The task is to find which of 12 crystals that contain hafnium has a formation energy of −2.65 eV/atom, to within 0.10 eV/atom. We work through the candidates one by one. The calculations use SevenNet-0 in SevenNet 0.13.0. The table below gives the known mean atomic mass of every candidate.

| candidate | structure | mean atomic mass (u) |
|---|---|---|
| HfZnO3 | R3c | 58 |
| Sr3HfPb2O9 | Cmmm | 67 |
| HfZn2SnO6 | R3 | 52 |
| KYHf2O6 | P4/mmm | 58 |
| HfNb3O8 | C222 | 49 |
| Zr3HfO8 | P2 | 48 |
| HfSiO4 | C2/m | 45 |
| HfCu2P2 | P-3m1 | 74 |
| CaHfSnPbO6 | F-43m | 64 |
| HfTi3O8 | Pm | 38 |
| ZrHfN2 | P4/nmm | 74 |
| ZrHfTa2Nb2V2C8 | R3m | 63 |

For crystals that contain hafnium, earlier results show that the mean atomic mass and the formation energy mostly rise together. So a higher mean atomic mass points to a higher formation energy. I chose candidates with this in mind. The search begins with ZrHfTa2Nb2V2C8. Its formation energy is −0.63 eV/atom. This is too high. So we pick a crystal with a lower mean atomic mass: HfTi3O8, with 38 u. It gives −3.17 eV/atom. Fitting a straight line to the last two results, we expect the target at a mean atomic mass of about 43 u. The best match left is HfSiO4, with 45 u. This gives −3.05 eV/atom. This is too low. So we pick a crystal with a higher mean atomic mass: HfNb3O8, with 49 u. It gives −2.69 eV/atom. This is within the tolerance of the target. So this is the crystal we were looking for.